## How we picked a crystal by its substitution energy from point defects in crystals that contain scandium

Among 11 point defects in crystals that contain scandium, we looked for a crystal whose substitution energy came to 0.84 eV, to within 0.20 eV, running PBE in the unnamed code for one candidate at a time.

Here is the distance to the site's neighbours for each candidate, as known from earlier calculations.

```
candidate   crystal structure                      defect  mean distance to neighbours (Å)
Sc7InN8                  C2/m   Y-doped, cell of 48 atoms                           2.3375
YSc3AlN5                  R3m   C-doped, cell of 30 atoms                           2.3468
ScTaO4                   C2/c  Ti-doped, cell of 24 atoms                           2.2727
Sc3HfN4                 Pm-3m   C-doped, cell of 32 atoms                           2.2560
ScAlGa2N4               P-42m  Co-doped, cell of 32 atoms                           1.9623
Sc3In2N5                 C2/m  Cd-doped, cell of 30 atoms                           2.3945
ScHf3Al12                P4mm  Ga-doped, cell of 32 atoms                           2.9364
ScAl2In3N6               P31m  Sn-doped, cell of 36 atoms                           2.0964
YSc2In2N5                 R3m  Zr-doped, cell of 40 atoms                           2.2893
ScGaInSb3                I4mm  Cd-doped, cell of 30 atoms                           3.0137
ScInO3                    R3c  Ce-doped, cell of 40 atoms                           2.3547
```

For point defects in crystals that contain scandium, earlier results suggested that when the distance to the site's neighbours was larger, the substitution energy was mostly lower. That steered the choice. We picked Ce-doped ScInO3 to start with, and it came out at −4.11 eV. Since the result was below the target, we moved to a smaller distance to the site's neighbours and took Co-doped ScAlGa2N4 (1.9623 Å), which gave 4.31 eV. We drew a straight line through the last two points, which hit the target at a distance to the site's neighbours of about 2.1240 Å. The closest remaining candidate was Sn-doped ScAl2In3N6 (2.0964 Å), and it came out at 0.75 eV. This was the crystal we wanted, so we stopped there.